**Screening of films that contain titanium for a target surface energy**

Calculations with PBE in CP2K are used to find, among 10 films that contain titanium, a crystal whose surface energy equals 1.496 J/m² to within 0.050 J/m². Only one candidate is calculated at a time. For each candidate, the mean nearest-neighbour distance has been obtained in earlier calculations. These values are collected in the table below.

```
candidate	crystal structure	film	mean nearest-neighbour distance (Å)
TiAl2(010)	Cmmm	18.1 Å	2.73
TiGe2(001)	Fddd	10.9 Å	2.65
TiCuO2(11-20)	R-3m	5.8 Å	1.92
HfTiN(100)	Cmmm	10.4 Å	2.13
Ti2NbCN2(001)	Immm	18.3 Å	2.12
CaTi2O5(010)	Pmmn	5.9 Å	1.89
TiIr2WO8(010)	Immm	9.7 Å	1.93
TiIrO4(010)	P2_1/c	9.7 Å	1.91
LuTiN2(110)	P4/mmm	8.9 Å	2.16
TiO2(100)	Pbcn	9.0 Å	1.84
```

The choice of the next candidate was guided by earlier results for films that contain titanium, according to which the surface energy mostly rises with the mean nearest-neighbour distance. The search is started with TiAl2(010), which gives 1.574 J/m². Since the value is too high, the search moves to a smaller mean nearest-neighbour distance. For TiGe2(001), with 2.65 Å, 1.511 J/m² is obtained. This is within the tolerance of the target, 1.496 J/m², and this crystal is therefore identified as the one sought. The search ended after two runs.